This entry searches 12 crystals of three elements for an elastic constant C44 of 74.4 GPa within 3.0 GPa. Each candidate is calculated in turn with SevenNet-0+D3(BJ) in SevenNet.

The following values of volume per atom come from earlier calculations on the candidates.

```
candidate  structure  volume per atom (Å³)
MgPbO2          P4mm                 16.97
Ca2HN          P-3m1                 15.89
Ru4SiGe3          R3                 13.67
Bi2TeSe         P3m1                 31.44
Ca2NF          P-3m1                 15.50
Sn3Se5S         P3m1                 24.32
Al2SeS         P-6m2                 22.79
Ti2N2O        I4/mmm                 14.13
Sc2Br3Cl3         R3                 27.51
GaInS2        P6_3mc                 23.96
Al3InO6           R3                  9.52
LiInO2        P4/nmm                 11.73
```

Among crystals of three elements, a larger volume per atom has mostly gone with a lower elastic constant C44 in earlier results. The choice of the next candidate relies on this, within crystals of three elements only.

The first candidate is GaInS2, with an elastic constant C44 of 6.3 GPa.

Too low: the search moves to a smaller volume per atom, choosing Al3InO6 (9.52 Å³). The result is 91.1 GPa.

A straight line through the last two results puts the target at a volume per atom of about 12.36 Å³. LiInO2 comes nearest among those left (11.73 Å³) and gives 23.9 GPa.

Search result: none. The expected volume per atom lies between 9.52 Å³ and 11.73 Å³, according to the search rule and the values computed so far. None of the untried candidates has a volume per atom in this range. The closest value, 91.1 GPa, belongs to Al3InO6.